### Setting the density of Zr2HfTiO8 (P-42m) by varying the pressure

Calculations with PBE+U in VASP are used to find the pressure at which Zr2HfTiO8 (P-42m) has a density of 6.781 g/cm³, to within 0.010 g/cm³. No settings other than 0, 2.5, 5, 7.5 and 10 GPa were considered in the runs.

A first run at 0 GPa gives 6.709 g/cm³.

So far the value is too low. 2.5 GPa is tried next, since pressure raises the density. It gives 6.787 g/cm³.

The target is thus met within the tolerance after two runs.